Using TM in VASP, we calculate the band gap of 12 crystals that contain tellurium one by one until one reaches 1.770 eV, within 0.090 eV. The table below lists the mean nearest-neighbour distance of each candidate, taken from earlier calculations.

| candidate | structure | mean nearest-neighbour distance (Å) |
|---|---|---|
| TeO2 | P4_12_12 | 1.91 |
| BeCd5Te4Se2 | P3m1 | 2.65 |
| ZnTe | rock salt | 2.83 |
| Cd5HgTe4Se2 | P3m1 | 2.74 |
| MgTe | rock salt | 2.95 |
| ZnBeTe2 | R3m | 2.48 |
| ZnTe | zinc blende | 2.62 |
| GaAgTe2 | I-42d | 2.66 |
| Li2SnTe3 | Imm2 | 2.70 |
| Mg3CdTe4 | P-43m | 2.78 |
| CaZnTe2 | P-31m | 2.98 |
| ZnHg3Te4 | P-43m | 2.71 |

Earlier data on crystals that contain tellurium show a tendency that helps here. Those with a larger mean nearest-neighbour distance mostly have a smaller band gap, and the next candidate is chosen accordingly.

The search starts with BeCd5Te4Se2, which gives 0.510 eV.

The value is too low. A smaller mean nearest-neighbour distance should help, so ZnBeTe2 (2.48 Å) is next. Its result is 1.782 eV.

This is close enough to 1.770 eV, so this crystal is the answer to the search.